We want the strain along [001] under uniaxial stress at which Al2CoRu (P4/mmm) has a density of states near the Fermi level of 0.505 states/eV per atom, to within 0.005 states/eV per atom. To find it we run r2SCAN in VASP at several settings. The crystal structures were relaxed beforehand with PBEsol, not with the method used for these values. Runs are possible only at -3, -1.5, 0, +1.5 and +3 %.

Our first setting is 0 %. It gives 0.469 states/eV per atom. We are below the target and do not yet know which way to move. So the next run is at +3 %, which gives 0.435 states/eV per atom. Drawing a straight line through the last two points puts the target near -3.2 %. So we go to -3 %, which gives 0.520 states/eV per atom. Fitting a straight line to the last two runs gives an estimate of about -1.9 %. We take -1.5 %, as close as we can get, and obtain 0.493 states/eV per atom. Between the neighbouring settings -3 % and -1.5 % the result passes through 0.505 states/eV per atom, but neither run lands within the tolerance. The nearest is -1.5 % with 0.493 states/eV per atom. A straight line between the two results puts the crossing at about -2.2 %. No setting is found.